**Finding the biaxial strain in the (0001) plane that gives Ga4Se3S (P3m1) a chosen minimum direct gap**

The aim is to find the biaxial strain in the (0001) plane at which Ga4Se3S (P3m1) has a minimum direct gap of 1.906 eV, within 0.050 eV. The runs use HSE06@PBE in GPAW. All structures were first relaxed with PBE+D3(BJ). The values were then calculated on these structures. The possible settings are -2, -1, 0, +1 and +2 %. Values between them were not calculated.

The search starts at 0 %. This gives 1.634 eV.

This falls short of the target. A second run is needed to find the direction. At +2 %, the value is 1.125 eV.

By a linear estimate, the target lies at about -1.1 %. The run is made at -1 %, the nearest possible setting. It yields 1.892 eV.

This is within the tolerance, and the search ended.